# Adjusting the pressure to obtain a chosen lattice parameter c for SrZrAl2O6 (P4/mmm)

The question addressed by these PBEsol calculations in the unnamed code is at which pressure the lattice parameter c of SrZrAl2O6 (P4/mmm) equals 7.301 Å, within a tolerance of 0.004 Å. Runs can be performed at 0, 2, 4 and 6 GPa, and at no settings in between.

A first calculation at 0 GPa returns 7.373 Å. At this point the result is too high. It is known that pressure usually shortens the lattice parameters. This points the search toward 2 GPa, where the value is 7.348 Å.

A linear estimate from the last two results places the target near 5.8 GPa, so the next run is at 6 GPa, the closest available setting. It yields 7.302 Å. This meets the target of 7.301 Å within the tolerance, so the search stops after three runs.

The table below lists all runs described above, in the order in which they were made.

| pressure (GPa) | c (Å) |
|---|---|
| 0 | 7.373 |
| 2 | 7.348 |
| 6 | 7.302 |